Screening crystals that contain hafnium by density

Which of 11 crystals that contain hafnium has a density of 9.534 g/cm³, within 0.200 g/cm³? We calculate the density with PET-OMat-S in UPET, one candidate at a time. The mean atomic mass of every candidate is already known:

```
candidate,structure,mean atomic mass (u)
ZrHf2N2,R3m,95
HfTi2VO8,P422,38
HfSnS4,Pc,71
Zr3Hf2CN4,I4mm,70
HfSiO4,Cmmm,45
HfNbAlN3,P3m1,57
ZrHf4C5,I4/mmm,87
Hf4Cr2CN,P-3m1,105
Hf2MoCN2,P3m1,82
HfVSi2,Cmmm,71
HfS2,Pca2_1,81
```

In crystals that contain hafnium, a higher mean atomic mass usually comes with a higher density, according to earlier results. The search relies on this.

The first candidate is HfSiO4, with a density of 7.240 g/cm³. The result falls short of the target. We move to a higher mean atomic mass and pick Zr3Hf2CN4 (70 u), which gives 9.562 g/cm³. The search stops at Zr3Hf2CN4: its value of 9.562 g/cm³ meets the target.